Goal: find the biaxial strain in the (001) plane at which the in-plane stress of Mo2SeS3 (P2_1/m) reaches 2.8 GPa, within 0.6 GPa. Calculations with PET-OMat-S+D3(BJ) in UPET 0.3.1 are used to answer this. Runs can be done at -2.4, -1.2, +1.2 and +2.4 % only.

Run 1, at -2.4 %, comes out at -6.2 GPa.
Current result is too low, and more stretching needs more tensile stress. That points to -1.2 %, which comes out at -3.0 GPa.
Fitting a straight line to the last pair of runs points to about +1.0 %. At +1.2 %, the nearest setting on offer, the result is 2.8 GPa.
That is within tolerance, so the search stops here.

Every run mentioned above appears in the table below, in run order.

<table>
<tr><th>strain (%)</th><th>in-plane stress (GPa)</th></tr>
<tr><td>-2.4</td><td>-6.2</td></tr>
<tr><td>-1.2</td><td>-3.0</td></tr>
<tr><td>1.2</td><td>2.8</td></tr>
</table>